### Which of the crystals that contain cobalt has the wanted density

The question is which of these 13 crystals that contain cobalt has a density of 10.1 g/cm³, within 0.2 g/cm³. The density is calculated with WC in SIESTA, one candidate at a time.

The mean atomic mass is already known for every candidate and is listed below.

```
candidate                  mean atomic mass (u)
Al3CoRu2 (P-3m1)                             57
FeCoNiPd (Pmmm)                              70
HfCoNiSi2 (C2/m)                             70
Fe2Co2Ni3Pd (Pmm2)                           64
AlCo (CsCl type)                             43
LaCoO3 (cubic perovskite)                    49
Al13CdCo2 (Amm2)                             36
Li2HfCoP2 (P-4m2)                            52
ZrCo6Ge6 (P6/mmm)                            68
CoGe (P2_13)                                 66
CoCuMo6 (Pm-3)                               87
FeCoNiPd (P2/m)                              70
LiCoSe2 (R-3m)                               56
```

For crystals that contain cobalt, earlier results link a higher mean atomic mass to a higher density in most cases. This is used to pick the next candidate.

First up is ZrCo6Ge6. Its density comes out at 8.7 g/cm³. To bring the value up, the next candidate has a higher mean atomic mass: FeCoNiPd (Pmmm) (70 u). The result is 9.8 g/cm³. Since the value falls short, a candidate with a higher mean atomic mass comes next. That is CoCuMo6 (87 u), which gives 10.1 g/cm³. This is close enough to 10.1 g/cm³, and the search ends here after three runs.